The aim was to find the biaxial strain in the (0001) plane at which the density of AlP (wurtzite) reached 2.382 g/cm³, within 0.004 g/cm³. This was answered with PBEsol calculations in Quantum ESPRESSO. Runs were possible only at the following settings: -2.25, -1.5, -0.75 and 0 %.

The run at 0 % came first and gave 2.355 g/cm³.

With the value so far too low, the search moved to the side indicated by the physics, because stretching a crystal usually lowers its density. The run at -1.5 % gave 2.408 g/cm³.

A straight line through the last two runs reached the target at about -0.76 %. The nearest setting available, -0.75 %, gave 2.381 g/cm³.

The value lay within the tolerance, which ended the search.